Which biaxial strain in the (001) plane brings the volume per atom of ZrTaCo4Si4 (Cmmm) to 12.615 Å³, give or take 0.030 Å³? The answer comes from r2SCAN+SOC calculations in the unnamed plane-wave code. The data set covers -1.6, -0.8, 0, +0.8 and +1.6 % and no intermediate settings.

The first run, at +1.6 %, gives 13.147 Å³. It is known that stretching a crystal usually gives it more volume. With the current value too high, the next setting is 0 %, and it gives 12.843 Å³. The last step went the right way but not far enough, so the next run goes further, to -1.6 %. It gives 12.556 Å³. The target lies between the results at -1.6 % and 0 %, so the next run is at -0.8 %, between the two. It gives 12.697 Å³. Neither -1.6 % nor -0.8 % gives a result within the tolerance, even though these neighbouring settings enclose the target of 12.615 Å³. The better of the two is -1.6 %, at 12.556 Å³. A linear estimate between them puts the target at about -1.27 %.